The target was a volume per atom of 12.989 Å³ for CdF2 (fluorite), within 0.005 Å³, reached by varying the strain along [110] under uniaxial stress. The calculations used PBEsol in VASP. Runs were possible only at -4.5, -3, -1.5 and 0 %.

At 0 %, the first run gave 13.094 Å³. The value so far was too high. Since stretching a crystal usually gives it more volume, the next run used −1.5 %, which gave 13.053 Å³. The last two results, joined by a straight line, pointed to about −3.8 %. The nearest setting was −4.5 %, which gave 12.986 Å³. As this lay within the tolerance, the search stopped here, having used three runs.